# The minimum direct gap of crystals that contain tantalum and the search for a wanted value

This section searches 9 crystals that contain tantalum for one with a minimum direct gap of 1.60 eV, to within 0.10 eV. Candidates are calculated one at a time with PBEsol in PySCF 2.15.1. All structures entering these calculations had previously been relaxed with r2SCAN. The mean atomic mass of every candidate is already known and is listed in the following table.

```
candidate	mean atomic mass (u)
TaRuAs (half-Heusler)	119
TaRuP (half-Heusler)	104
TaRuBi (half-Heusler)	164
TaIrSi (half-Heusler)	134
TaO2F (P4/mmm)	58
TaRuSb (half-Heusler)	135
TaTl3S4 (I-43m)	115
TaAlSiGeO8 (I-4m2)	36
YTaSiGeO8 (I-4m2)	42
```

Among crystals that contain tantalum, earlier results show that those with a higher mean atomic mass mostly have a smaller minimum direct gap. This trend guided the choice of candidates. The search begins with TaAlSiGeO8, for which the calculation gives 3.88 eV. Since the result lies above the target, the next candidate should have a higher mean atomic mass. This is TaRuSb, with 135 u, and its calculation gives 1.81 eV. As this is above the target, the next candidate is TaRuBi, whose mean atomic mass of 164 u is higher. Its calculation yields 0.84 eV. After three runs, the search stops here. The mean atomic mass of the wanted crystal should lie between 135 u and 164 u, as follows from the results gathered so far and from the rule used to guide the search. No untried candidate has a mean atomic mass in this range, and the nearest value found was 1.81 eV for TaRuSb.